The goal was to find, among 10 crystals that contain lanthanum, a crystal with a maximum zone-centre phonon frequency without LO shift of 364 cm⁻¹, give or take 30 cm⁻¹. Candidates were calculated one by one with PBE in SIESTA 5.4.2. The volume per atom of the candidates had been calculated before, and the values appear in the table below.

| candidate | structure | volume per atom (Å³) |
|---|---|---|
| La4SeSO4 | P2/m | 20.626 |
| Li2LaAl | Heusler | 21.561 |
| Ba3LaPb2 | Immm | 43.717 |
| Li2LaGa | Heusler | 20.680 |
| Li2LaIn | Heusler | 23.014 |
| LaTa2AlO8 | P2 | 12.442 |
| Sr2LaNbO6 | P4/mmm | 16.424 |
| La2Pd2Bi | P4/mbm | 26.057 |
| LaH2 | fluorite | 15.139 |
| LaS | rock salt | 25.766 |

This rule held for crystals that contain lanthanum in earlier results: those with a larger volume per atom mostly had a lower maximum zone-centre phonon frequency without LO shift. It shaped the order of the search.

LaH2 was calculated first. Its maximum zone-centre phonon frequency without LO shift came to 946 cm⁻¹.

Too high, and the search moved to a larger volume per atom, choosing La2Pd2Bi (26.057 Å³), which gave 148 cm⁻¹.

According to a linear estimate, the target corresponded to a volume per atom of about 23.102 Å³. The best match left was Li2LaIn, at 23.014 Å³, giving 329 cm⁻¹.

A straight line through the last two results put the target at a volume per atom of about 22.426 Å³. Of the remaining candidates, Li2LaAl came nearest, with 21.561 Å³, and it gave 345 cm⁻¹.

That was close enough to 364 cm⁻¹, so this crystal was the one the search had been looking for. It took four runs.